This entry follows a search through 15 crystals that contain strontium for a formation energy of −0.6915 eV/atom, within 0.1000 eV/atom. Each candidate is calculated in turn with PBEsol, using GPAW.

Here is the volume per atom for each candidate, taken from earlier calculations.

```json
[
  {"candidate": "BaSrZrHfO6", "structure": "Pmmm", "volume per atom (Å³)": 14.261},
  {"candidate": "Cs2SrSiO4", "structure": "P-3m1", "volume per atom (Å³)": 17.135},
  {"candidate": "SrSnO3", "structure": "I4/mcm", "volume per atom (Å³)": 13.188},
  {"candidate": "SrCaW2O8", "structure": "I-4", "volume per atom (Å³)": 13.615},
  {"candidate": "Sr5Zn4Al", "structure": "P4/mmm", "volume per atom (Å³)": 28.400},
  {"candidate": "SrZrSb2", "structure": "R-3m", "volume per atom (Å³)": 28.986},
  {"candidate": "Sr2HfPbO6", "structure": "I4/m", "volume per atom (Å³)": 14.058},
  {"candidate": "Sr2TaBiO6", "structure": "P2_1/c", "volume per atom (Å³)": 14.724},
  {"candidate": "Sr5AlIn4", "structure": "P4/mmm", "volume per atom (Å³)": 31.453},
  {"candidate": "SrNbAl2O6", "structure": "I-42m", "volume per atom (Å³)": 10.011},
  {"candidate": "Sr2NiPtO6", "structure": "P-3m1", "volume per atom (Å³)": 12.885},
  {"candidate": "Sr2AlPd2", "structure": "Fdd2", "volume per atom (Å³)": 23.973},
  {"candidate": "SrIn3", "structure": "Cu3Au type", "volume per atom (Å³)": 26.893},
  {"candidate": "SrCa2Hg3", "structure": "P-3m1", "volume per atom (Å³)": 27.472},
  {"candidate": "SrCaTa2O6", "structure": "Imm2", "volume per atom (Å³)": 12.628}
]
```

In earlier results for crystals that contain strontium, the ones with a larger volume per atom have mostly had a higher formation energy too. We use this to pick the next candidate.

1. We start with Sr2TaBiO6, which gives −2.4863 eV/atom.
2. Too low. We move to a larger volume per atom and try SrIn3 (26.893 Å³), which gives −0.3301 eV/atom.
3. Drawing a straight line through the last two points, the target should sit near a volume per atom of 24.853 Å³. Sr2AlPd2 is nearest among those left, with 23.973 Å³, and comes out at −0.6403 eV/atom.

This crystal is the one we were after, and the search ends.